The goal is the strain along [0001] under uniaxial stress that brings the band gap of GaInCu2O4 (P-3m1) to 0.536 eV, within 0.010 eV. We calculate with LDA in Quantum ESPRESSO. Before these calculations, we relax all crystal structures with PBEsol. For this question, the data set offers runs at -2, -1, 0, +1 and +2 % and nowhere else.

We start at 0 % and obtain 0.483 eV.
Since the value is too low and one run gives no direction, the next run goes to −1 %. It returns 0.542 eV.
This lies within the tolerance, so the search stops.
Interpolating between runs puts exactly 0.536 eV at about −0.90 %.